## Setting the density of V5SiB2 (I4/mcm): a search over strain along [001] under uniaxial stress

V5SiB2 (I4/mcm): the strain along [001] under uniaxial stress is sought at which the density equals 5.533 g/cm³ within 0.006 g/cm³. Runs use MACE-MPA-0 in MACE. The available settings are limited to -2, -1, 0, +1 and +2 %.

The first run, at 0 %, gives 5.561 g/cm³. Stretching a crystal usually lowers its density. With the value too high, the next run uses +1 % and gives 5.533 g/cm³. The result lies within tolerance. Total: two runs.